### On the density of states near the Fermi level of crystals of space group P4/mmm that contain potassium and the search for a target value

A crystal with a density of states near the Fermi level of 0.901 states/eV per atom within 0.030 states/eV per atom is sought among 8 crystals of space group P4/mmm that contain potassium. The calculations, performed one candidate at a time, employ PBEsol in Quantum ESPRESSO.

For each candidate, the volume per atom has been determined in earlier calculations. These values are collected below.

```
candidate  volume per atom (Å³)
KScRu2O6                   11.3
KLaCd2O4                   16.0
K2ZrWO6                    13.2
CsK3                       77.5
K2ZrWS6                    22.8
K2ZrWSe6                   26.4
CsK                        86.3
K2SnPbH6                   16.7
```

For crystals of space group P4/mmm that contain potassium, prior data suggest that the volume per atom and the density of states near the Fermi level rise together: a larger volume per atom mostly coincides with a higher density of states near the Fermi level. This relation is used to guide the search.

The initial candidate, K2ZrWSe6, returns a density of states near the Fermi level of 0.479 states/eV per atom.

With the result too low, CsK3 is selected for its larger volume per atom (77.5 Å³). Its calculated value is 0.897 states/eV per atom.

Its result meets the target of 0.901 states/eV per atom, so this is the crystal that was looked for.